For GaN (wurtzite) I wanted the biaxial strain in the (11-20) plane at which the maximum zone-centre phonon frequency without LO shift reaches 724 cm⁻¹, within 2 cm⁻¹. I searched for it with PBEsol calculations in VASP. Runs can be done at -3.6, -2.4, -1.2 and 0 % and at no other setting.

I began with a run at 0 % and got 677 cm⁻¹. Starting from the extreme setting gave a result below the target, so there was only one direction left to go. I moved to −1.2 %, and the result was 694 cm⁻¹. A straight line through the last two runs reaches the target at about −3.3 %. The nearest setting available is −3.6 %, and it gave 723 cm⁻¹. Since this lies within the tolerance, no further runs were needed. The search took three runs in total.